Question: what pressure gives Ca3BiN (Pm-3m) a lattice parameter a of 4.8303 Å, within 0.0030 Å? Runs at several settings with PBEsol in Quantum ESPRESSO 7.5 answer it. The calculations are limited to 0, 0.5, 1 and 2 GPa, and no other settings are possible.

Starting at 2 GPa, the value comes out as 4.7923 Å. The value so far is too low. Since pressure usually shortens the lattice parameters, the next setting should lie on the side that corrects this, so the next run uses 0.5 GPa. It gives 4.8298 Å. Since this lies within the tolerance, the setting is accepted and the search ends.